The task is to bring the minimum direct gap of ZnS (R3m) to 1.94 eV, within 0.01 eV, by changing the shear strain between [11-20] and [1-100]. Each run is a PBEsol calculation in VASP. We can only run the calculation at 0, +2.25, +4.5 and +6.75 %. No other settings are available.

We start at +4.5 %. The result is 2.00 eV.

This lies above the target. A second run at +2.25 % shows the direction. It gives 2.06 eV.

A straight line through the last two runs reaches the target at about +6.8 %. The nearest available setting is +6.75 %. It gives 1.94 eV.

That is within the tolerance, so the search stops here.